Screening crystals that contain tin for a target band gap

The aim is to find, among 10 crystals that contain tin, a crystal whose band gap is within 0.1 eV of 1.1 eV. Each candidate is calculated in turn with PBE+U in the unnamed plane-wave code. The table gives the known mean atomic mass of each candidate.

| candidate | structure | mean atomic mass (u) |
|---|---|---|
| SnSiO4 | F-43m | 35.13 |
| Sr2TiSnO6 | P4/mmm | 43.78 |
| Ba2TiSnO6 | Pmm2 | 53.72 |
| GeSnO4 | F-43m | 42.56 |
| Si2SnO6 | C222 | 30.10 |
| Ba2TiSnO6 | P4/mmm | 53.72 |
| Sr2ZrSnO6 | P4/mmm | 48.12 |
| La2SnPbO6 | R-3 | 69.97 |
| SnPbO3 | cubic perovskite | 74.78 |
| Ti2SnPb3O9 | P4/mmm | 65.34 |

Since earlier results for crystals that contain tin show that a higher mean atomic mass mostly goes with a smaller band gap, the choice follows this trend.

First, Sr2TiSnO6 is calculated, giving 2.3 eV. The value exceeds the target, so La2SnPbO6, with a higher mean atomic mass of 69.97 u, comes next and gives 2.6 eV. La2SnPbO6 moved away from the target despite the rule of thumb, showing that the mean atomic mass does not decide alone. The search continues. A higher mean atomic mass should lower the result, so SnPbO3 (74.78 u) is calculated next, giving 1.0 eV. It is thus the crystal sought, identified after three runs.